Question: at which pressure does the lattice parameter b of VCuBr2F (P2/m) reach 3.5312 Å, within 0.0100 Å? We answer this with PBEsol calculations in GPAW 26.7.0. Runs can be done at 0, 2.5, 5 and 10 GPa and nowhere else. Any answer has to come from one of these settings.

Run 1 is at 10 GPa and gives 3.3053 Å. So far the result is too low. From physics, pressure usually shortens the lattice parameters. The next setting is chosen on the side this points to. 2.5 GPa gives 3.5254 Å. The target is met at 2.5 GPa, which gives 3.5254 Å. The search took two runs.